Which of the crystals of three elements has the wanted Young's modulus

Calculations in Quantum ESPRESSO 7.5 with LDA give the Young's modulus of one candidate at a time. The search covers 11 crystals of three elements. The target is 455.07 GPa, within 20.00 GPa.

The volume per atom of every candidate is known from earlier calculations. Here they are.

<table>
<tr><th>candidate</th><th>volume per atom (Å³)</th></tr>
<tr><td>PbTiO3 (cubic perovskite)</td><td>11.70</td></tr>
<tr><td>Cs3KCl4 (Im-3m)</td><td>29.86</td></tr>
<tr><td>WMoN2 (Pmm2)</td><td>9.83</td></tr>
<tr><td>Sc3AuN (Pm-3m)</td><td>15.94</td></tr>
<tr><td>Al2InAs3 (I-4m2)</td><td>23.92</td></tr>
<tr><td>ScAlN2 (P4/mmm)</td><td>9.69</td></tr>
<tr><td>ZnHg2Te3 (I-4m2)</td><td>31.31</td></tr>
<tr><td>Y4AsP3 (Pm-3m)</td><td>21.88</td></tr>
<tr><td>BaZrO3 (I4/mcm)</td><td>14.30</td></tr>
<tr><td>La4AsP3 (Pm-3m)</td><td>26.62</td></tr>
<tr><td>SrCaS2 (P4/mmm)</td><td>23.75</td></tr>
</table>

A rule from earlier results applies to crystals of three elements. Those with a larger volume per atom mostly have a lower Young's modulus. So the volume per atom guides the choice.

For Sc3AuN, the first candidate, the calculation gives 159.83 GPa. Too low. We move to a smaller volume per atom and pick WMoN2 (9.83 Å³). The result is 470.46 GPa. This is within the tolerance. It is the crystal we were looking for.